The aim here is to identify, among 9 crystals of space group P6_3/mmc, a crystal whose shear modulus equals 16.40 GPa within 2.00 GPa. Candidates are calculated one after another with rVV10 in the unnamed plane-wave code. Previous calculations supply the following values of the mean nearest-neighbour distance for the candidates.

```
candidate  mean nearest-neighbour distance (Å)
NbSe2                                    2.639
MoTe2                                    2.765
BN                                       1.452
NbTe2                                    2.841
BP                                       1.858
WO2                                      2.066
B3AsN2                                   1.677
MoS2                                     2.435
NbS2                                     2.505
```

The choice is guided by a trend in earlier results for crystals of space group P6_3/mmc: those with a larger mean nearest-neighbour distance mostly show a lower shear modulus. The first candidate is B3AsN2, for which the shear modulus comes out as 31.30 GPa. The result lies above the target. A candidate with a larger mean nearest-neighbour distance is therefore selected, namely WO2, at 2.066 Å, and its calculation yields 60.98 GPa. Against the expected tendency, WO2 lies further from the target than before. The mean nearest-neighbour distance evidently does not determine the outcome on its own, and the search proceeds. Being too high, this value points to a crystal with a larger mean nearest-neighbour distance. NbTe2, with 2.841 Å, is calculated next and gives 17.21 GPa. This crystal thus satisfies the criterion, and the search ends here.